# Dependence of the volume per atom of Sc2Al3In2N7 (R3m) on biaxial strain in the (0001) plane

Calculations with r2SCAN in VASP 6.6.1 are used to locate the biaxial strain in the (0001) plane at which the volume per atom of Sc2Al3In2N7 (R3m) equals 10.25 Å³ to within 0.03 Å³. Runs are available only at -3, -2, -1 and 0 %.

The first run, at 0 %, gives 10.43 Å³. The current value is too high, and stretching a crystal usually gives it more volume. This points to -1 % as the next setting. It gives 10.26 Å³. The search is complete after two runs, since this value is within the tolerance.